# Screening crystals that contain indium for a set value of formation energy

We look for a crystal among 9 crystals that contain indium with a formation energy of −0.1707 eV/atom, to within 0.0200 eV/atom. Each run covers one candidate, with PBEsol in VASP.

Known mean nearest-neighbour distance of the candidates, from earlier calculations:

```
candidate,mean nearest-neighbour distance (Å)
AlGaIn2Se6 (P1),2.4177
GaIn4P5 (Imm2),2.4695
InNi2Cu (P4/mmm),2.5969
Y2GaIn3N6 (Cm),2.1038
AlInF6 (R-3),1.8470
In4SbAsP2 (Pm),2.5930
InNi2Bi (Pmn2_1),2.6023
MgInAgSn (F-43m),3.0666
MgScInC (P-6m2),2.4837
```

Earlier results for crystals that contain indium show that those with a larger mean nearest-neighbour distance mostly have a higher formation energy. This guides the choice. We start with Y2GaIn3N6. Its formation energy comes out as −0.5867 eV/atom. The result is below the target, so the next candidate has a larger mean nearest-neighbour distance. GaIn4P5, at 2.4695 Å, gives −0.2319 eV/atom. A straight line through the last two results puts the target at a mean nearest-neighbour distance of about 2.5326 Å. Of the remaining candidates, MgScInC comes nearest (2.4837 Å) and gives −0.1806 eV/atom. This crystal is therefore the one looked for. Search complete after three runs.